The mean nearest-neighbour distance of InAlSb2 (I-42d) as we varied the biaxial strain in the (001) plane

The question was at which biaxial strain in the (001) plane the mean nearest-neighbour distance of InAlSb2 (I-42d) would reach 2.6964 Å, within 0.0010 Å, and we answered it with PET-MAD-S 1.6+D3(BJ) calculations in UPET. Only the settings 0, +1, +2 and +3 % are admissible for the calculations.

The first run, at +2 %, gave 2.7119 Å.

At this point the value was too high. We knew that stretching a crystal usually moves its atoms apart, so we moved to 0 %, which gave 2.6966 Å. This result was close enough to the target of 2.6964 Å, and the search ended after two runs.